# Matching a target band gap within crystals that contain aluminium

Using optB88-vdW in CP2K, candidates among 11 crystals that contain aluminium are calculated one by one until one has a band gap within 0.08 eV of 5.32 eV. All structures come from an earlier relaxation with PBEsol, a different method.

The table gives the known mean atomic mass of the candidates:

| candidate | structure | mean atomic mass (u) |
|---|---|---|
| Y3Al2GaN6 | P3m1 | 39.5 |
| SrAlSiH | P3m1 | 35.9 |
| Hf3AlB8 | P6/mmm | 54.1 |
| AlMo3 | R-3m | 78.7 |
| Al2Si2O7 | C2/c | 20.2 |
| YSc2Al3N6 | P2/m | 28.7 |
| Zr5Al2C3 | R-3m | 54.6 |
| ZrAl3 | Cu3Au type | 43.0 |
| Sc5AlN6 | P2/m | 28.0 |
| Ti5Al2C3 | R-3m | 32.9 |
| YAl5N6 | P2/m | 25.7 |

For crystals that contain aluminium, earlier results suggest that a higher mean atomic mass mostly comes with a smaller band gap. The candidates are picked with this in mind.

The first candidate is Ti5Al2C3, with a band gap of 0.00 eV. Since the value is too low, the search moves to a lower mean atomic mass. The choice is YAl5N6 (25.7 u), which gives 2.02 eV. Below the target: a lower mean atomic mass is needed, and Al2Si2O7, at 20.2 u, gives 5.30 eV. This is the crystal that was looked for, so the search ends here.